Among 10 crystals of space group Pm, one with a minimum direct gap of 1.81 eV to within 0.08 eV is sought. Candidates are calculated one after another, using PBEsol in the unnamed code.

Earlier calculations give the following values of formation energy for the candidates.

```
candidate,formation energy (eV/atom)
Ga7BN8,-0.60
Ga7BP8,-0.35
Mg4ZnCdO6,-2.21
Ga7BAs8,-0.23
ZrTi2Pb3O9,-2.42
Al3Ga2InN6,-0.88
Ag6WGeS8,-0.24
Ca4ClF7,-3.68
MgGaInSnN4,-0.32
Ag6MoGeS8,-0.25
```

For crystals of space group Pm, earlier results indicate that the minimum direct gap is mostly smaller where the formation energy is higher. This trend is used to select the next candidate. The first calculation, for Ga7BAs8, gives 0.37 eV. With the value too low, the next choice is Al3Ga2InN6, whose formation energy of -0.88 eV/atom is lower. The calculation gives 1.82 eV. This lies within the tolerance, which identifies this crystal as the one sought.